## Setting the strain along [0001] under uniaxial stress to match a wanted band gap for BiTeCl (P6_3mc)

At what strain along [0001] under uniaxial stress does BiTeCl (P6_3mc) reach a band gap of 1.724 eV, to within 0.008 eV? To find out, we run HSEsol calculations in VASP at several settings. The geometries going into these calculations come from a prior relaxation with r2SCAN+D3(BJ). The settings available for a run are -0.75, 0, +0.75 and +1.5 %, and nothing in between.

The first run, at -0.75 %, gives 1.666 eV. With the first run at the end of the range already too low, every remaining candidate lies on one side. The workflow picks +0.75 % and obtains 1.741 eV. The target lies between the results at -0.75 % and +0.75 %, so we try 0 %, which sits between them. It gives 1.702 eV. This search finishes without a setting inside the tolerance. The target of 1.724 eV sits between the results of the neighbouring settings 0 % and +0.75 %. The better of the two is +0.75 %, giving 1.741 eV, and a straight line between them meets the target at roughly +0.42 %.